Which of 10 crystals that contain tellurium has a maximum zone-centre phonon frequency without LO shift of 186.3 cm⁻¹, within 6.0 cm⁻¹? The maximum zone-centre phonon frequency without LO shift is calculated for one candidate at a time with PET-OMat-S in UPET. Earlier calculations provide the mean nearest-neighbour distance for every candidate. These values are collected below.

| candidate | mean nearest-neighbour distance (Å) |
|---|---|
| FeTeS (Pmn2_1) | 2.370 |
| ZnCd3Te3Se (R3m) | 2.731 |
| GaCuHg2Te4 (I-4) | 2.678 |
| Mg3HgTe3Se (R3m) | 2.767 |
| Cd7Te3Se3S (Cm) | 2.786 |
| MgZn4Te5 (R3m) | 2.687 |
| CdSnTeSe (P3m1) | 2.812 |
| PtGe2Te3 (Immm) | 2.846 |
| MgZn2HgTe4 (P-4m2) | 2.732 |
| HgPbTe2 (R-3m) | 3.149 |

Earlier results for crystals that contain tellurium show that those with a larger mean nearest-neighbour distance mostly have a lower maximum zone-centre phonon frequency without LO shift. This tendency guides the choice among the candidates.

We start with FeTeS, which gives 327.9 cm⁻¹. The value exceeds the target, so we turn to a larger mean nearest-neighbour distance and calculate ZnCd3Te3Se (2.731 Å), which yields 180.3 cm⁻¹. This crystal is therefore the one that was sought, and the search ends after two runs.